Target minimum direct gap of BN (P6_3/mmc) and the corresponding uniaxial strain along x

The aim is to establish, by PBE+D3(BJ) calculations in the unnamed plane-wave code, the uniaxial strain along x at which the minimum direct gap of BN (P6_3/mmc) equals 4.71 eV to within 0.01 eV. For this study, calculations are possible at -3, -2.4, -1.8, -1.2, -0.6 and 0 % and at no other setting.

We began at 0 %, which gives 4.64 eV. The initial run was made at a limit of the range, and its value is below the target. With only one side left to explore, the next run is -0.6 %. The result is 4.66 eV.

That was in the right direction but short of the target. Going further, to -1.2 %, gives 4.68 eV. Moving the right way, but not far enough: the search continued to -1.8 %, giving 4.71 eV. That is close enough to the target, and the search stops at this point.